Which of 11 crystals of three elements has a mean nearest-neighbour distance of 2.1820 Å within 0.0400 Å? Candidates calculated in turn with PBE using VASP 6.6.1. Table of candidates with mean atomic mass, known in advance:

```
candidate          mean atomic mass (u)
VCr2Te4 (C2/m)                       95
Mg3GeO4 (Cmmm)                       26
Cs12Bi3Sb (Pm-3m)                   146
NbInBi (Cc)                         139
Sr2SCl2 (Ibam)                       56
YAlO3 (Imma)                         33
CsKF2 (P4/mmm)                       53
SiCO4 (F-43m)                        17
Ag5Pb2O6 (P-31m)                     81
AlIn5As6 (P3m1)                      88
Li2ICl (P4/mmm)                      44
```

Among crystals of three elements, those with a higher mean atomic mass have mostly had a larger mean nearest-neighbour distance in earlier results, so the search uses mean atomic mass as a guide. Began with Sr2SCl2, which gives 2.8841 Å. Above target. The next candidate, Mg3GeO4, has a lower mean atomic mass of 26 u and returns 2.1554 Å. Accepted as the crystal looked for. Total: two runs.